Target elastic constant C33 in crystals of space group P3m1: candidate search

13 crystals of space group P3m1 are candidates. Goal: elastic constant C33 139.0 GPa within 20.0 GPa. The elastic constant C33 of each is computed in turn with PBEsol in Quantum ESPRESSO 7.5.

The table below lists the mean nearest-neighbour distance of every candidate, taken from earlier calculations.

```
candidate,mean nearest-neighbour distance (Å)
ZnCd2Te2Se,2.640
YAl2InN4,1.984
CaMgZnO3,2.005
Al2BN3,1.722
TaWN,2.131
MgHg2Te3,2.807
Si3Ge,2.366
Al2InN3,1.922
Al2GaN3,1.901
SrGaGeH,2.110
MgZnSe2,2.472
Al3BAs2P2,2.250
Al2GaP2N,2.127
```

Among crystals of space group P3m1, a larger mean nearest-neighbour distance mostly goes with a lower elastic constant C33, according to earlier results. The search uses this.

The search begins with SrGaGeH, which gives 65.4 GPa. The value is too low. YAl2InN4, with a smaller mean nearest-neighbour distance of 1.984 Å, comes next and gives 257.5 GPa. Linear estimate: target at mean nearest-neighbour distance ≈ 2.062 Å. The closest remaining candidate, CaMgZnO3 at 2.005 Å, gives 202.7 GPa. In total, three runs were made. The wanted mean nearest-neighbour distance was expected between 2.005 Å and 2.110 Å, judging by the results and the rule that directed the search. The untried candidates all lie outside this range. The closest result belongs to CaMgZnO3: 202.7 GPa.